Which of the crystals that contain silicon meets the minimum direct gap requirement

Which of 12 crystals that contain silicon has a minimum direct gap of 0.91 eV, within 0.20 eV? To answer this, the minimum direct gap is calculated with HSEsol in the unnamed plane-wave code for one candidate after another. All calculations used structures that had been relaxed beforehand with PBE.

For each candidate, the mean atomic mass is already known and is given in the following table.

\begin{tabular}{lrr}
\hline
candidate & structure & mean atomic mass (u) \\
\hline
TiSi2SnO8 & Cmmm & 29.2 \\
TiSiC2 & Cm & 25.0 \\
SiGe3 & P2/m & 61.5 \\
SiO2 & C222\_1 & 20.0 \\
SiC & wurtzite & 20.0 \\
Zr2TiSiO8 & Cmm2 & 32.2 \\
SiC & P6\_3mc & 20.0 \\
Ru2SiGe & P2\_1 & 75.7 \\
Si5GeN8 & Pm & 23.2 \\
SnSiO4 & P-42\_1m & 35.1 \\
SiGe & R-3m & 50.4 \\
Si7SnC8 & R3m & 25.7 \\
\hline
\end{tabular}

Among crystals that contain silicon, a higher mean atomic mass has mostly gone together with a smaller minimum direct gap in earlier results, and the search uses this to choose the next candidate.

The search begins with SiO2. Its minimum direct gap is 7.30 eV.

The result is above the target. We therefore move to a crystal with a higher mean atomic mass, namely Ru2SiGe (75.7 u), which gives 0.78 eV.

The result lies within the tolerance, which makes this the crystal the search set out to find.